Among 9 crystals of three elements, the crystal with a minimum direct gap of 2.463 eV, within 0.090 eV, was searched for by calculating candidates individually with revPBE in Elk. Structural relaxation had been performed separately, using PBE+D3(BJ), before the properties were calculated. The mean atomic mass of every candidate is known in advance and is given in the following table.

```
candidate        mean atomic mass (u)
Sc2Te2Se (R3m)                  84.82
AlBN2 (P-6m2)                   16.45
MgSnO2 (P4mm)                   43.75
Sb2Te2Se (R3m)                 115.54
Al2TeSe (R3m)                   65.13
MgHgCl4 (P-4m2)                 61.12
In2TeSe (R3m)                  109.05
ZnSnO2 (P4mm)                   54.02
MoSeS (P-6m2)                   68.99
```

The selection relied on a trend seen in earlier results for crystals of three elements, in which a higher mean atomic mass usually accompanies a smaller minimum direct gap.

For the first candidate, Al2TeSe, the calculation gave 1.411 eV.

The result lies below the target. The next candidate, AlBN2, has a lower mean atomic mass (16.45 u) and gave 2.382 eV.

This crystal thus satisfies the target of 2.463 eV and concludes the search.